Matching a chosen surface energy within films with (110) faces that contain nitrogen

Runs with PET-OMat-S in UPET are made on 13 films with (110) faces that contain nitrogen, one candidate at a time, to find one with a surface energy of 0.794 J/m² to within 0.050 J/m².

From earlier work, the mean nearest-neighbour distance of each candidate is as follows.

| candidate | crystal structure | film | mean nearest-neighbour distance (Å) |
|---|---|---|---|
| Zr2TiN3(110) | I4/mmm | 4.5 Å | 2.1442 |
| TiCrN2(110) | P4/mmm | 6.2 Å | 2.0553 |
| MgHf2IN3(110) | P4/mmm | 11.2 Å | 2.2887 |
| Mg2SbN3(110) | Cmc2_1 | 5.1 Å | 1.9926 |
| HfCrW2N2(110) | P4mm | 6.4 Å | 2.0890 |
| Ta3Mo3N4(110) | P4mm | 4.3 Å | 2.0872 |
| Si2N2O(110) | Cmc2_1 | 9.4 Å | 1.6608 |
| LuYN2(110) | P4/mmm | 9.5 Å | 2.3141 |
| HfTiNbN3(110) | I4mm | 6.6 Å | 2.1367 |
| AlN(110) | rock salt | 4.3 Å | 1.9841 |
| VMnN(110) | I4_1md | 4.2 Å | 1.8600 |
| NaPN2(110) | I-42d | 7.0 Å | 1.8001 |
| Ti4CN3(110) | P4/mmm | 6.4 Å | 2.0805 |

Earlier results for films with (110) faces that contain nitrogen show that those with a larger mean nearest-neighbour distance mostly have a lower surface energy, which guides the choice here.

The calculation for Ti4CN3(110), the first candidate, gives 1.209 J/m². That is too high, so a crystal with a larger mean nearest-neighbour distance is next: Zr2TiN3(110), whose mean nearest-neighbour distance is 2.1442 Å. It gives 1.184 J/m². As the result is above the target, the next candidate should have a larger mean nearest-neighbour distance. MgHf2IN3(110), at 2.2887 Å, comes out at 0.480 J/m². Search ended with nothing in range. To reach 0.794 J/m², the crystal would need a mean nearest-neighbour distance somewhere between 2.1442 Å and 2.2887 Å, judging by the results so far and the rule we have followed. No untried candidate falls there. Best result: 0.480 J/m², for MgHf2IN3(110).